The goal is the pressure at which GaAlAs2 (R3m) has a density of 4.497 g/cm³, to within 0.006 g/cm³. Runs use PBEsol in VASP. Runs are restricted to 0, 0.5, 1, 1.5 and 2 GPa, and no other settings can be requested.

The search begins at 0 GPa, with a result of 4.486 g/cm³.

The value so far is too low. Since pressure raises the density, the next setting is 0.5 GPa, which gives 4.517 g/cm³. No setting reaches the target. 0 GPa and 0.5 GPa are neighbouring settings whose results bracket 4.497 g/cm³, but neither lies within the tolerance. The closer one is 0 GPa, with 4.486 g/cm³. A straight line between the two results reaches the target at about 0.18 GPa.